This search runs through 11 crystals of three elements, one r2SCAN calculation in the unnamed code at a time, until a band gap of 2.088 eV, within 0.100 eV, turns up.

From earlier calculations, the mean nearest-neighbour distance of each candidate is known. The values are as follows.

| candidate | structure | mean nearest-neighbour distance (Å) |
|---|---|---|
| LiRh2Si2 | P4/mbm | 2.49 |
| B4PN3 | P-43m | 1.67 |
| CuAg3I4 | P-43m | 2.71 |
| TaNb3O10 | Cm | 1.92 |
| GaIn3S4 | Cmmm | 2.75 |
| Be4S3O | P-43m | 1.88 |
| AlIn7N8 | Cm | 2.07 |
| Ti6GaPb | P-6m2 | 2.88 |
| VGaGe2 | P6_3mc | 2.51 |
| TaCuRu2 | Heusler | 2.64 |
| VTlO3 | Pbcm | 1.91 |

The search draws on a trend in earlier results for crystals of three elements. Those with a larger mean nearest-neighbour distance mostly show a smaller band gap.

The search starts with LiRh2Si2. Its band gap is 0.000 eV.

That is too low, so we pick a crystal with a smaller mean nearest-neighbour distance: Be4S3O, with 1.88 Å. It gives 2.973 eV.

A linear estimate from the last two results points to a mean nearest-neighbour distance near 2.06 Å. The closest candidate left is AlIn7N8, at 2.07 Å, which yields 0.451 eV.

A straight line through the last two results puts the target at a mean nearest-neighbour distance of about 1.95 Å. Of the remaining candidates, TaNb3O10 comes nearest with 1.92 Å, and it gives 2.155 eV.

The result meets the target of 2.088 eV, so this crystal is the answer.